This search looks for the strain along [001] under uniaxial stress at which the band gap of SiO2 (Fddd) comes to 5.567 eV, within 0.005 eV. Each run uses PBEsol in Quantum ESPRESSO. Only the values 0, +1.2, +2.4 and +3.6 % can be sampled in the calculations.

The starting point is 0 %. It gives 5.625 eV.

Run one used the outermost setting, and the value came out too high. The remaining settings are all on one side. The search moved to +1.2 %. This run gave 5.600 eV.

From a straight line through the last two points, the target lies at about +2.8 %. The run at +2.4 % gives 5.566 eV.

This value is close enough to the target. The search is complete after three runs.